**Matching a target formation energy across crystals that contain vanadium**

For 9 crystals that contain vanadium, SevenNet-0 calculations in SevenNet determine the formation energy one crystal at a time until one matches -0.3980 eV/atom within 0.0200 eV/atom. Each candidate already has a volume per atom from earlier calculations. The table collects these values.

| candidate | volume per atom (Å³) |
|---|---|
| Zr2VRu3Si3 (Amm2) | 15.342 |
| Ta2Nb2VMoN6 (P-6) | 11.325 |
| ZrTaVN3 (P-6) | 11.431 |
| V6SiGe (Pm-3) | 13.329 |
| V10Si3Pb3 (P-62m) | 15.687 |
| HfVSi4 (Amm2) | 14.756 |
| VW3Si5 (Imm2) | 13.734 |
| HfV2N3 (P-3m1) | 9.565 |
| Hf2VWC4 (C2/m) | 11.080 |

Earlier results for crystals that contain vanadium show that those with a larger volume per atom mostly have a higher formation energy. This guides the choice among the candidates.

For V10Si3Pb3, the first candidate, the calculation yields 0.1201 eV/atom.

To bring the value down, the next candidate is VW3Si5, with a smaller volume per atom of 13.734 Å³. It gives -0.3946 eV/atom.

VW3Si5 meets the target with -0.3946 eV/atom, after two runs.